### Finding a target density of states near the Fermi level among films that contain rhodium

Which of 11 films that contain rhodium has a density of states near the Fermi level of 1.189 states/eV per atom, within 0.030 states/eV per atom? The density of states near the Fermi level is calculated for one candidate at a time, with r2SCAN in the unnamed plane-wave code.

Each candidate has a known mean nearest-neighbour distance. These values come from earlier calculations and are listed below.

```
candidate          crystal structure                    film  mean nearest-neighbour distance (Å)
LaRhSi3(100)                    I4mm                   8.5 Å                                2.526
Zr2Rh(101)                    I4/mcm                   6.3 Å                                2.651
Rh2Ru5(100)                     C2/m                   8.8 Å                                2.568
Li2Ga4PtRh(10-10)               R-3m                   6.3 Å                                2.556
HfRh3(111)                Cu3Au type                  11.2 Å                                2.709
Pt5Rh(110)                    P4/mmm                   5.8 Å                                2.705
Co3Rh(311)                Cu3Au type                   6.5 Å                                2.411
VRh5Ir3(100)                       –  8 Å, Ir at the surface                                2.575
NiRhAs(001)                   P4/nmm                  12.2 Å                                2.404
AlRh(110)                  CsCl type                   8.5 Å                                2.534
RhPb(10-10)                   P6/mmm                  16.4 Å                                2.748
```

Earlier results for films that contain rhodium show a trend. Those with a larger mean nearest-neighbour distance mostly have a higher density of states near the Fermi level. This guides the choice.

Candidate one is Pt5Rh(110). Its calculated density of states near the Fermi level is 1.662 states/eV per atom. That is too high. So a crystal with a smaller mean nearest-neighbour distance comes next: VRh5Ir3(100), whose mean nearest-neighbour distance is 2.575 Å. It gives 1.094 states/eV per atom. The value is below the target. Next is Zr2Rh(101), with a larger mean nearest-neighbour distance of 2.651 Å. It gives 1.206 states/eV per atom. This is close enough to 1.189 states/eV per atom. The answer is Zr2Rh(101), with 1.206 states/eV per atom, after three runs.